Among 10 sheets that contain tellurium, one with an ionisation energy of 4.40 eV (tolerance 0.04 eV) is wanted. Candidates are calculated singly with PBEsol+D3(BJ) in GPAW 26.7.0. All calculations start from structures relaxed with PBE+D3(BJ). For each candidate, the band gap is already known from previous calculations:

```
candidate             form  band gap (eV)
InCuTe2       single layer          0.867
TeO2          single layer          2.482
Bi2Te3            2 layers          0.580
Bi2Sb4Te3Se6  single layer          0.838
Ga4TeSe3          2 layers          1.186
Bi2Sb2Te3S3       2 layers          0.456
Bi3SbTe6          2 layers          0.456
GaTe              4 layers          0.370
BiSb3Te5Se        2 layers          0.383
Bi4Sb2Te9         2 layers          0.499
```

Previous results for sheets that contain tellurium show band gap and ionisation energy rising together in most cases, with a larger band gap usually paired with a higher ionisation energy. This guides the selection. We start with Bi2Sb4Te3Se6. Its ionisation energy comes out as 5.36 eV. Above the target, so the search turns to a smaller band gap. GaTe, at 0.370 eV, yields 4.40 eV. This is the crystal the search was looking for.